Selecting from films with (010) faces that contain tungsten by density of states near the Fermi level

The task: find one of 11 films with (010) faces that contain tungsten whose density of states near the Fermi level is 0.810 states/eV per atom, within 0.020 states/eV per atom. We calculate candidates one by one with PBEsol in GPAW.

Earlier calculations give the mean nearest-neighbour distance of each candidate. The table lists them.

```
candidate        crystal structure                     film  mean nearest-neighbour distance (Å)
Ta2NbW3Si3(010)                  –   9 Å, Nb at the surface                               2.5330
W2MoSi5Ge(010)                  Cm                    6.8 Å                               2.5437
NbWMo3C5(010)                    –  14 Å, Nb at the surface                               2.1507
W2Si3Ge(010)                  Amm2                    6.9 Å                               2.5361
W2MoSi4Ge2(010)               C2/m                    6.9 Å                               2.5462
VW2Si6(010)                   Immm                   15.6 Å                               2.5409
TaWMo3C5(010)                    –  14 Å, Ta at the surface                               2.1502
Nb2WMo3(010)                  Cmm2                    6.8 Å                               2.6890
W3Si5Ge(010)                  Fmm2                   20.5 Å                               2.5613
ZrHf2WC4(010)                 C2/m                    6.4 Å                               2.1079
TaW(010)                      Cmmm                   13.7 Å                               2.7352
```

The choice follows a trend from earlier results for films with (010) faces that contain tungsten: a larger mean nearest-neighbour distance mostly comes with a higher density of states near the Fermi level. The first candidate is TaWMo3C5(010). Its density of states near the Fermi level comes out as 0.320 states/eV per atom. We need a higher value, so we move to a larger mean nearest-neighbour distance. W3Si5Ge(010) has 2.5613 Å and gives 0.368 states/eV per atom. Too low. TaW(010) has a larger mean nearest-neighbour distance, 2.7352 Å. Its result is 0.818 states/eV per atom. TaW(010) meets the target with 0.818 states/eV per atom. The search takes three runs.